This section follows a search for the biaxial strain in the (001) plane that gives PbTiO3 (P4mm) a minimum optical phonon frequency of 96.10 cm⁻¹, within 1.00 cm⁻¹, the minimum optical phonon frequency being calculated with PBEsol in the unnamed plane-wave code. It should be kept in mind that the available settings are restricted to -2, -1, 0 and +1 %, and no calculation can be performed between or beyond them.

A first calculation at 0 % yields 93.41 cm⁻¹. As the result is too low and one run is not enough to tell the direction, we try +1 % next, which gives 82.90 cm⁻¹.

This moved away from the target, so we turn to the other side and try -2 %, which gives 100.48 cm⁻¹. Drawing a straight line through the last two points, one expects the target near -1.3 %. The run at -1 %, the nearest setting to this, yields 98.52 cm⁻¹. The search therefore stops here. The target value 96.10 cm⁻¹ lies between the results for the adjacent settings -1 % and 0 %, but both miss it by more than the tolerance allows. The better of the two is -1 %, with 98.52 cm⁻¹, while a straight line through both results meets the target at approximately -0.5 %.

A complete record of the runs, listed in the order of their execution, is given in the table below.

<table>
<tr><th>strain (%)</th><th>min. optical phonon at Γ (cm⁻¹)</th></tr>
<tr><td>0</td><td>93.41</td></tr>
<tr><td>1</td><td>82.90</td></tr>
<tr><td>-2</td><td>100.48</td></tr>
<tr><td>-1</td><td>98.52</td></tr>
</table>